### Share of As replaced by Sb needed for a given volume per atom in AlAs (zinc blende)

Search over share of As replaced by Sb for AlAs (zinc blende). Target volume per atom: 23.6 Å³ ± 0.3 Å³. Method LDA, program CP2K. The grid of settings is fixed at 0, 25, 50, 75 and 100 %, so every run has to use one of these.

Run 1: 0 %, result 22.3 Å³. Too low on the first run, which already used an extreme setting. The search can only continue on the opposite side. 50 % gives 25.2 Å³. The last two runs put the target at about 22 % on a straight line. The closest setting, 25 %, gives 23.8 Å³. This result is close enough to 23.6 Å³, and the search ends.